Zr3HfN4 (Imm2): vary share of N replaced by Cl until the lattice parameter c is 5.5526 Å (tolerance 0.0100 Å). Calculated with PET-OMat-S using UPET. Runs are available only at 0, 6.25, 12.5 and 25 %.

At 25 %: 5.7330 Å.

Result of the first run is above the target. That run already sat at the limit of the range, so the search can only move one way. 6.25 % gives 5.5494 Å. That meets the tolerance. No further runs needed.